## Which of the crystals that contain aluminium has the wanted effective hole mass?

Consider 13 crystals that contain aluminium. Using PBEsol in Quantum ESPRESSO 7.5, we calculate the effective hole mass candidate by candidate until one reaches 0.415 mₑ within 0.060 mₑ. The table below lists, for each candidate, the minimum direct gap obtained in earlier calculations.

```
candidate	structure	minimum direct gap (eV)
Ga3AlAs4	R3m	0.6
AlGa5N6	R3	2.3
YAlO3	cubic perovskite	3.4
AlAuO3	C2/c	1.6
InAlN2	Pmc2_1	1.3
YScAl2N4	Pmm2	0.9
Al2HgTe4	I-4	1.1
Al3Si6N11	P4bm	1.2
Al4AsP3	R3m	2.1
Al4N3F3	C2	3.1
Al3AsP2	I-4m2	1.7
AlGaIn2P4	I-4	1.4
AlGa3SbP3	Pmm2	0.7
```

For crystals that contain aluminium, earlier results indicate that minimum direct gap and effective hole mass mostly rise together: those with a larger minimum direct gap tend to have a larger effective hole mass. We let this steer the search.

1. The search opens with Al2HgTe4, whose effective hole mass is 0.231 mₑ.
2. That falls short, so we pick a candidate with a larger minimum direct gap, namely AlGaIn2P4 (1.4 eV), which yields 0.216 mₑ.
3. Contrary to our rule of thumb, AlGaIn2P4 takes us further from the target. Clearly the minimum direct gap does not decide everything, and the search goes on. We are below the target and therefore move to a larger minimum direct gap. For Al3AsP2, at 1.7 eV, we find 0.303 mₑ.
4. Joining the last two results by a straight line, we expect the target near a minimum direct gap of 2.1 eV. The closest remaining candidate is Al4AsP3, at 2.1 eV, which yields 0.331 mₑ.
5. The straight line through the two latest results meets the target at a minimum direct gap of about 3.3 eV. Among the remaining crystals YAlO3, with 3.4 eV, is closest, and its result is 0.728 mₑ.
6. From a linear estimate through the last two results, the target should lie at a minimum direct gap near 2.4 eV. Of the candidates still open, AlGa5N6 at 2.3 eV is nearest. It gives 0.472 mₑ.

This is the crystal we were looking for, and it took six runs to find it.